We want to know the pressure at which Sc3InN4 (R-3m) has a lattice parameter c of 30.549 Å, to within 0.050 Å. The runs below were done with PET-OMAD-S in UPET. Calculations are available only at the following settings: 0, 5, 10, 15 and 20 GPa.

The first run, at 20 GPa, gives 30.144 Å. Given that the value is too low and that pressure usually shortens the lattice parameters, the appropriate next setting is 15 GPa. It yields 30.360 Å.

From a linear estimate based on the last two runs, the target should lie at about 10.6 GPa. Running at 10 GPa, the closest available setting, gives 30.578 Å. Since this is within the tolerance, the search is complete.